At which biaxial strain in the (010) plane does the density of Cs2S3 (Cmc2_1) reach 3.618 g/cm³, within 0.007 g/cm³? We answered this with calculations using PBEsol in GPAW. Calculations are available only at -2, -1, 0, +1 and +2 %, so the answer is limited to these settings.

The search began at -1 %, where the value is 3.686 g/cm³. It is known that stretching a crystal usually lowers its density. As the value so far is too high, the search turned to 0 %, where the result was 3.649 g/cm³. By a linear estimate from the last two results the target lies near +0.8 %, so the next run was at +1 %, the closest available, giving 3.616 g/cm³. That is close enough to the target, 3.618 g/cm³, and the search stops here after three runs.